Finding the biaxial strain in the (11-20) plane that gives TiSiC2 (P3m1) the wanted mean nearest-neighbour distance

Our question is this: which biaxial strain in the (11-20) plane brings the mean nearest-neighbour distance of TiSiC2 (P3m1) to 1.918 Å, to within 0.001 Å? To find out, we run calculations with PBEsol in VASP. For this question, the runs are limited to -0.8, 0, +0.8 and +1.6 %. Other settings cannot be computed here.

At 0 %, the first calculation gives 1.913 Å.

The current result is too low. We can use what we know, namely that stretching a crystal usually moves its atoms apart, to pick +0.8 % as the next setting. It gives 1.918 Å.

That is close enough to the target of 1.918 Å, so the search stops here after two runs.